Finding a crystal with a wanted formation energy among crystals of space group Pmc2_1 that contain phosphorus

In this example, the question is which of 10 crystals of space group Pmc2_1 that contain phosphorus has a formation energy of -0.3560 eV/atom, within 0.0200 eV/atom. We calculate the formation energy for one candidate at a time, using PBE in VASP 6.6.1. From earlier calculations we already know the mean nearest-neighbour distance of each candidate. The table lists them.

```
candidate  mean nearest-neighbour distance (Å)
In2PN                                    2.298
AuPTeI                                   2.652
Al2PN                                    2.038
Ta2NbP3                                  2.489
AlGaPN                                   2.067
MnRuP2                                   2.275
Al2AsP                                   2.408
Ga2AsP                                   2.409
Ga2PN                                    2.094
KSiSn2P3                                 2.580
```

What do earlier results for crystals of space group Pmc2_1 that contain phosphorus tell us? Mostly, a larger mean nearest-neighbour distance goes together with a higher formation energy, and we will let this guide the choice. We begin with Al2PN. Its calculated formation energy is -0.8331 eV/atom. That falls short, so the next candidate is Ga2AsP, with a larger mean nearest-neighbour distance of 2.409 Å. Its result is -0.3679 eV/atom. That value is close enough to the target of -0.3560 eV/atom, and this crystal is the one the search was after. It took two runs.